**Finding a crystal with a given elastic constant C11 among crystals with the bcc structure**

Among 8 crystals with the bcc structure, I look for one whose elastic constant C11 is 461.23 GPa within 20.00 GPa. Each candidate gets its own PBE calculation in the unnamed plane-wave code.

The volume per atom of each candidate is known from earlier calculations and is listed below.

| candidate | volume per atom (Å³) |
|---|---|
| Ta | 18.27 |
| Sr | 53.80 |
| Ru | 14.23 |
| Fe | 11.36 |
| Ba | 63.20 |
| Mo | 15.80 |
| Ag | 18.02 |
| Cr | 11.55 |

Earlier results for crystals with the bcc structure show that those with a larger volume per atom mostly have a smaller value of elastic constant C11. I use this to choose the next candidate.

My first run is for Ag, and the result is 82.05 GPa. Too low, so I move to a smaller volume per atom and pick Cr (11.55 Å³). The result is 496.56 GPa. That is too high, so I take a crystal with a larger volume per atom next: Mo, whose volume per atom is 15.80 Å³. It gives 457.75 GPa. That matches the target of 461.23 GPa within the tolerance, and I stop after three runs.